Among 11 crystals that contain sulfur, we looked for a crystal with a minimum direct gap of 1.67 eV, within 0.04 eV. Each candidate was calculated separately with rVV10 in the unnamed plane-wave code.

We started from the mean nearest-neighbour distance of the candidates, which earlier calculations had already provided, as given below.

| candidate | mean nearest-neighbour distance (Å) |
|---|---|
| H11C23S2O2F5 (P-1) | 1.263 |
| Sn2S3 (Pnma) | 2.608 |
| Pb2SO (P-4m2) | 2.675 |
| MgCdS2 (P-6m2) | 2.454 |
| SiPS3 (Pc) | 2.117 |
| SeC2S2N2 (Pnma) | 1.479 |
| SnS2 (Ibam) | 2.462 |
| GeSnS4 (P-3m1) | 2.547 |
| H12C20S (P-1) | 1.183 |
| InGeSb3S7 (P3m1) | 2.706 |
| SnSeS (P2/m) | 2.685 |

The choice of the next candidate followed earlier results for crystals that contain sulfur, in which a larger mean nearest-neighbour distance was mostly accompanied by a smaller minimum direct gap.

We started with Sn2S3, which gave 0.56 eV. The value fell short of the target, so the search turned to a crystal with a smaller mean nearest-neighbour distance, SeC2S2N2 at 1.479 Å. The result was 2.03 eV. The result was above the target, and we moved to a larger mean nearest-neighbour distance with SiPS3 (2.117 Å), which gave 1.67 eV. This was the crystal we had been looking for, and the search ended there.